For KCSN (Pbcm), the thickness of a film with (010) faces is varied until the band gap equals 4.558 eV within 0.010 eV. Each run is an r2SCAN+rVV10 calculation in the unnamed code. Only the settings 6.6, 9.9, 13.1 and 16.4 Å can be run.

The search starts at 6.6 Å, which gives 4.804 eV. First run at an extreme setting: value too high. Remaining settings are all on one side. Next run: 9.9 Å, result 4.681 eV. The step was too small. Going further, to 13.1 Å, gives 4.584 eV. Continuing in the same direction, the run at 16.4 Å gives 4.553 eV. The result meets the target of 4.558 eV within tolerance. The search ends after four runs.